The question is which thickness of a film with (10-10) faces brings the density of states near the Fermi level of CrTe (NiAs type) to 0.699 states/eV per atom, within 0.020 states/eV per atom. Calculations with LDA in SIESTA answer it. These calculations start from structures relaxed with PBEsol. Runs are possible only at 3.5, 7, 10.5 and 14 Å.

The first run, at 3.5 Å, gives 0.355 states/eV per atom. The first setting lay at the edge of the range. The resulting value was too low. The search could only continue in one direction. It continued with 7 Å. The value there is 0.586 states/eV per atom. The result moved toward the target but did not reach it. A further step, to 10.5 Å, gives 0.615 states/eV per atom. The last step helped but fell short. At 14 Å, further along, the result is 0.701 states/eV per atom. This matches the target within the tolerance. The search ends here.

For reference, each run from the steps above is listed here in sequence.

| thickness (Å) | DOS within 0.2 eV of the Fermi level (states/eV per atom) |
|---|---|
| 3.5 | 0.355 |
| 7 | 0.586 |
| 10.5 | 0.615 |
| 14 | 0.701 |